At which pressure does the density of Cd5TeSe2S2 (I-4m2) come to 5.58 g/cm³, within a tolerance of 0.01 g/cm³? To answer this, a series of Stillinger-Weber calculations was run in LAMMPS 22 Jul 2025. Calculations are available only at 0, 0.5, 1 and 2 GPa, so the answer can be given only in terms of these settings.

The search begins at 0 GPa, where the calculation yields 5.48 g/cm³. It is established that pressure raises the density. As the value found up to this point is too low, the search continued at 1 GPa, where the calculation gave 5.58 g/cm³. This falls within the tolerance around the target of 5.58 g/cm³, so the search closes after two runs.